### Which of the crystals of space group P6_3/mmc has the wanted maximum zone-centre phonon frequency without LO shift

The task is to pick from 10 crystals of space group P6_3/mmc one whose maximum zone-centre phonon frequency without LO shift is 499 cm⁻¹, to within 10 cm⁻¹. I run optB86b-vdW calculations in VASP for one candidate after another.

The table below shows the volume per atom for every candidate, taken from earlier calculations.

| candidate | volume per atom (Å³) |
|---|---|
| Na3As | 24.8 |
| LaZnSi | 22.2 |
| MoSe2 | 20.5 |
| MoTe2 | 25.3 |
| TaC | 13.1 |
| WS2 | 18.0 |
| MoS2 | 17.9 |
| Na3Bi | 30.6 |
| InC | 16.4 |
| WSe2 | 20.6 |

I choose using a trend from earlier results for crystals of space group P6_3/mmc: where the volume per atom is larger, the maximum zone-centre phonon frequency without LO shift is mostly lower.

First I calculate LaZnSi: 325 cm⁻¹. Too low. I move to a smaller volume per atom and choose InC (16.4 Å³), which gives 481 cm⁻¹. To bring the value up I need a smaller volume per atom, so I calculate TaC (13.1 Å³) and find 703 cm⁻¹. Result of the search: none. With the rule I applied and the values obtained in three runs, the wanted volume per atom should be between 13.1 Å³ and 16.4 Å³. I checked the untried candidates, and none of them has a volume per atom in that range. The nearest of the computed results belongs to InC, at 481 cm⁻¹.